# Finding the strain along [010] under uniaxial stress that gives TiAlNi (Amm2) a chosen density

For TiAlNi (Amm2), we want to find the strain along [010] under uniaxial stress at which the density comes to 5.488 g/cm³, within 0.005 g/cm³. We answer this with calculations using LDA in VASP. The settings available to us are limited to 0, +1, +2 and +3 %, so the search has to stay within these values.

To start, we run the calculation at 0 %. It gives 5.585 g/cm³. The value so far is too high. We know that stretching a crystal usually lowers its density, so the next setting should lie on the side this points to. We try +1 %, which gives 5.553 g/cm³. If we draw a straight line through the last two results, it meets the target at roughly +3.0 %. We take the closest available setting, +3 %, and get 5.491 g/cm³. We have reached 5.488 g/cm³ within the tolerance, and the search ends here.

Here is a summary of each run in this example, in the same order as they were carried out.

```
strain (%)	density (g/cm³)
0	5.585
1	5.553
3	5.491
```